# Finding a target surface energy within films that contain gallium

We search 9 films that contain gallium for one with a surface energy of 0.98 J/m² to within 0.02 J/m². Candidates are calculated one after another using PBEsol in VASP. Values of the mean nearest-neighbour distance are already available for all candidates from earlier calculations and are summarized in the following table.

| candidate | crystal structure | film | mean nearest-neighbour distance (Å) |
|---|---|---|---|
| Ga3NO3(0001) | P6_3/m | 6.2 Å | 1.8004 |
| AlGaInSb3(010) | Cm | 13.3 Å | 2.6751 |
| GaFe2N(100) | P2_1 | 12.2 Å | 1.9356 |
| AlGa3As2P2(010) | Cm | 5.9 Å | 2.3701 |
| Ga3AsP2(010) | Cm | 17.5 Å | 2.3596 |
| GaP(11-20) | wurtzite | 11.5 Å | 2.3263 |
| GaIn2As2P(010) | Imm2 | 6.2 Å | 2.5175 |
| Ga3SbAsP(11-20) | P3m1 | 8.1 Å | 2.4240 |
| Ga4InAs2P3(010) | Cm | 7.9 Å | 2.3748 |

Earlier results for films that contain gallium show that those with a larger mean nearest-neighbour distance mostly have a lower surface energy. This tendency guides the choice among the candidates. The search begins with AlGaInSb3(010). Its surface energy is 0.48 J/m². Since the result is too low, the next candidate should have a smaller mean nearest-neighbour distance. We choose GaFe2N(100), with 1.9356 Å, and obtain 0.97 J/m². GaFe2N(100) meets the target with 0.97 J/m², after two runs.